To find the strain along [1-100] under uniaxial stress that brings the density of AlN (wurtzite) to 3.32 g/cm³, within a tolerance of 0.01 g/cm³, a sequence of PET-MAD-S 1.6 calculations was run with UPET. Only the settings -3, -1.5, 0, +1.5 and +3 % are accessible to the calculations, which restricts the comparison to these points.

At 0 %, the initial calculation yields 3.27 g/cm³. The result so far was too low, and since stretching a crystal usually lowers its density, the next run used -1.5 %, which gave 3.30 g/cm³. Linear estimation from the two most recent results places the target near -2.5 %. The closest setting on offer is -3 %, where the result is 3.32 g/cm³. This value is within the tolerance of the target, so no further runs were needed, and the search was complete after three runs.

Taken together, these calculations are summarized below in the order in which they were made.

\begin{tabular}{lr}
\hline
strain (\%) & density (g/cm³) \\
\hline
0 & 3.27 \\
-1.5 & 3.30 \\
-3 & 3.32 \\
\hline
\end{tabular}